This section asks which biaxial strain in the (001) plane gives MnGa2FeF10 (C2/m) a density of 3.833 g/cm³, within 0.010 g/cm³. Each run is a PBE calculation in the unnamed code. Runs can be carried out at -3, -1.5, 0, +1.5 and +3 % but not in between or beyond these settings.

Our first run is at 0 % and gives 3.873 g/cm³. It is well established that stretching a crystal usually lowers its density. With the current value too high, the sensible next choice is +1.5 %, and it yields 3.831 g/cm³.

This meets the tolerance, and the search ends here, having taken two runs in total. Interpolated between the runs, the exact target of 3.833 g/cm³ falls at approximately +1.43 %.